**Finding the biaxial strain in the (010) plane that gives Sc3AlGaN5 (Imm2) a chosen volume per atom**

Let me now determine at which biaxial strain in the (010) plane the volume per atom of Sc3AlGaN5 (Imm2) equals 10.501 Å³ to within 0.020 Å³. I calculate it with r2SCAN, running the unnamed code. Keep in mind that the only settings I am able to compute are 0, +0.75, +1.5 and +2.25 %.

Starting at 0 %, I find 10.393 Å³. I have a value that is too low. Because stretching a crystal usually gives it more volume, the next setting to try is +0.75 %, and it yields 10.493 Å³. That meets the target 10.501 Å³ within the tolerance, and I stop.